How biaxial strain in the (001) plane controls the band gap of Si2Ge3SnN8 (Pm)

At what biaxial strain in the (001) plane does the band gap of Si2Ge3SnN8 (Pm) reach 3.43 eV, within 0.02 eV? Calculations with HSE06@PBE in GPAW 26.7.0 answer this. The structures were relaxed beforehand with PBEsol, a different method. Only a limited set of settings is available. It consists of 0, +1, +2 and +3 %.

The search begins at +1 %, with a result of 3.54 eV.

Too high, then. With one run, the direction is not yet clear. We try +2 % next and get 3.42 eV. The search ends at +2 %. Its value of 3.42 eV lies within the tolerance. Total: two runs.